Adjusting strain along [001] under uniaxial stress to bring Si2Ge (I-4m2) to a target transverse strain

Question: at which strain along [001] under uniaxial stress does the transverse strain of Si2Ge (I-4m2) reach −0.25 %, within 0.05 %? I answer it with PBE calculations in VASP. The settings available to me are -2, -1, +1 and +2 %, and no others.

I start at −2 %, which gives 0.53 %. The last result is too high, and a crystal that is stretched in one direction usually shrinks across it. I therefore chose +1 % as the next setting. Result: −0.27 %. That is inside the tolerance, and I need no further runs. For exactly −0.25 %, interpolation between the runs gives a setting of about +0.92 %.